### A target transverse speed of sound sought within crystals of two elements

Which of 12 crystals of two elements has a transverse speed of sound of 3.9 km/s, to within 0.1 km/s? Candidates are calculated one after another with PBEsol in VASP 6.6.1.

The table below shows the volume per atom of each candidate, as obtained in earlier calculations.

| candidate | structure | volume per atom (Å³) |
|---|---|---|
| CuIr3 | Cu3Au type | 13.6 |
| NbCo3 | Cu3Au type | 11.5 |
| LaPd | Cmcm | 24.5 |
| MgH2 | rutile | 10.0 |
| Al2O3 | R-3 | 9.0 |
| SrSi2 | P4_332 | 22.8 |
| SnF2 | fluorite | 16.2 |
| NbNi4 | I4/m | 11.6 |
| Si3C | P3m1 | 14.4 |
| Cu3Au | Cu3Au type | 12.8 |
| GaP | wurtzite | 20.1 |
| KC | I4_1/acd | 25.7 |

In earlier results for crystals of two elements, those with a larger volume per atom have, for the most part, a lower transverse speed of sound. The selection of candidates takes this into account.

1. Calculated first, Cu3Au gives a transverse speed of sound of 2.1 km/s.
2. Too low. The search turns to Al2O3, whose volume per atom of 9.0 Å³ is smaller, and finds 5.9 km/s.
3. Linear estimation from the two latest results points to a volume per atom near 11.0 Å³. The remaining candidate closest to this is NbCo3 (11.5 Å³), for which the result is 3.9 km/s.

The result is within the tolerance, and the search ends with this crystal.